The search concerned 11 crystals of three elements. A volume per atom of 13.2 Å³, with a tolerance of 0.9 Å³, was to be found, and the candidates were calculated one at a time at the r2SCAN level with the unnamed code. The table below gives the previously known mean atomic mass of each candidate.

```
candidate              mean atomic mass (u)
TaW2C3 (P-6m2)                           97
YSc2N3 (I4/mmm)                          37
BaCd2P2 (P-3m1)                          85
CsVI3 (P6_3/mmc)                        113
SrGa2Pt3 (P6/mmm)                       135
Pb4Se3S (Pm-3m)                         137
NbVMo2 (F-43m)                           84
PtSiGe (half-Heusler)                    99
ZnCd5Te6 (P3m1)                         116
Fe3Ni8Au (Pmmm)                          70
ScBiO3 (Pnma)                            60
```

Earlier results for crystals of three elements show that those with a higher mean atomic mass mostly have a larger volume per atom. This is used to guide the choice of candidates.

Pb4Se3S was calculated first, yielding a volume per atom of 28.8 Å³. The value exceeds the target. Accordingly, BaCd2P2, whose mean atomic mass is lower at 85 u, was calculated next and yielded 25.7 Å³. Since the last result was too high, a candidate with a lower mean atomic mass was taken. For YSc2N3 (37 u), 12.6 Å³ was obtained. This crystal meets the tolerance and is recorded as the result of the search, which required three runs.